Finding the share of Ta replaced by Nb at which TaGe2 (P6_222) reaches a target lattice parameter c

Using UPET 0.3.1 with PET-MAD-S 1.6, we search for the share of Ta replaced by Nb that gives TaGe2 (P6_222) a lattice parameter c of 6.7484 Å, accepting any result within 0.0020 Å of this value. Within the present set of calculations, the setting can take only the values 0, 33.3, 66.7 and 100 %, and values in between are not accessible.

The first run, at 100 %, gives 6.7738 Å.

The extreme setting used in the first run produced a value that was too high, which leaves only one side of the range open. The run with 33.3 % follows and gives 6.7480 Å.

That is close enough to the target, so the search stops at this point, having taken two runs.

Interpolation between the results places the exact value of 6.7484 Å at about 34.3 %.